Search among 8 crystals of four elements for one with a transverse speed of sound of 3.112 km/s, with a tolerance of 0.060 km/s. The transverse speed of sound of each candidate is calculated in turn, with PET-OMat-S in UPET 0.3.1.

Previous calculations give these mean nearest-neighbour distances for the candidates.

| candidate | structure | mean nearest-neighbour distance (Å) |
|---|---|---|
| Y3Sc2InN6 | P2/m | 2.3324 |
| ZnFeNiAg | Pmm2 | 2.5913 |
| Zr2Hf4CN5 | Cm | 2.2569 |
| Na2Cu2MoO6 | C2/m | 2.0088 |
| HfTaAlC | P-3m1 | 2.3843 |
| Mg3HgSe2S2 | Cm | 2.5322 |
| NbRuMo2O10 | P4mm | 1.8120 |
| Rb4MoSe3S | R3m | 2.8635 |

For crystals of four elements, past results show a larger mean nearest-neighbour distance usually together with a lower transverse speed of sound. Candidates are picked accordingly.

For Mg3HgSe2S2, the first candidate, the calculated transverse speed of sound is 2.022 km/s. Since this falls short, a candidate with a smaller mean nearest-neighbour distance is chosen: Zr2Hf4CN5 (2.2569 Å), which returns 3.567 km/s. The two most recent results, joined by a straight line, point to a mean nearest-neighbour distance of roughly 2.3380 Å. Y3Sc2InN6, with 2.3324 Å, is the nearest remaining candidate, and its calculation gave 4.351 km/s. Against expectation, Y3Sc2InN6 lands further from the target. Clearly mean nearest-neighbour distance is not the only factor, and the search continues. With the value too high, HfTaAlC comes next for its larger mean nearest-neighbour distance of 2.3843 Å, and it gives 3.124 km/s. That matches the target within tolerance, and the search ends with this crystal.